We had 11 crystals of space group C2/m and wanted one with a formation energy of -0.733 eV/atom, give or take 0.090 eV/atom. Each candidate took its own vdW-DF-cx calculation in SIESTA, one after the other. The table below gave the mean atomic mass of each candidate, known before the search started.

```
candidate,mean atomic mass (u)
Hf3NbSe8,105
In3Cu5O4,61
SiGePb2,129
HgSe3N,90
CuAsBr4,76
Al5InN6,28
NbNO,41
Al3Cu3Ir2,82
Ta2SeS4,81
ZrHfN2,74
AgAsBr4,84
```

We relied on a trend from earlier results for crystals of space group C2/m: a higher mean atomic mass mostly came with a higher formation energy.

The search began with SiGePb2, at 0.347 eV/atom.

That was too high, so the next crystal had a lower mean atomic mass. It was AgAsBr4, with 84 u, and it gave -0.694 eV/atom.

That matched -0.733 eV/atom, which made this the crystal we had been after.